For 9 crystals of two elements, the band gap is computed one by one with PBEsol+D3 using GPAW, until a value of 4.40 eV within 0.20 eV is found. Prior to these calculations, all structures were relaxed using PBEsol. Known values of the mean atomic mass are given for all candidates in the following table.

```
candidate,mean atomic mass (u)
SnO2 (P3_221),50.24
AlN (wurtzite),20.49
Cu2O (Pn-3m),47.70
Ga3Cd5 (Pmmm),96.40
MgAg (CsCl type),66.09
GeC (wurtzite),42.32
BeO (wurtzite),12.51
BN (wurtzite),12.41
AlIn (R-3m),70.90
```

The choice is guided by earlier results for crystals of two elements, in which the band gap is mostly smaller where the mean atomic mass is higher.

A first calculation is made for MgAg, giving 0.00 eV.

Too low a value calls for a lower mean atomic mass, and AlN (wurtzite), with 20.49 u, is calculated next, yielding 4.08 eV.

A straight line through the last two results puts the target at a mean atomic mass of about 16.91 u. Of the candidates left, BeO comes nearest, at 12.51 u. It gives 7.44 eV.

On the basis of the results obtained and the rule by which the search was guided, the wanted crystal is expected to have a mean atomic mass between 12.51 u and 20.49 u. No untried candidate falls within this range, and the search is therefore closed without a match. The closest result, 4.08 eV, was obtained for AlN (wurtzite).